The objective is a density of 7.513 g/cm³ for La2SnPbO6 (R-3), to within 0.010 g/cm³, by adjusting the biaxial strain in the (0001) plane. Each run is an LDA calculation in CP2K. Only the following settings can be evaluated: -1, 0, +1 and +2 %.

An initial run is made at 0 % and gives 7.611 g/cm³. With the result too high, the next setting is chosen on the side indicated by physics: stretching a crystal usually lowers its density. The run at +2 % returns 7.408 g/cm³. From a straight line through the previous two points, the target should be reached at roughly +1.0 %. The next run, at +1 %, gives 7.512 g/cm³. The result agrees with the target of 7.513 g/cm³ within the tolerance, so no further runs are needed.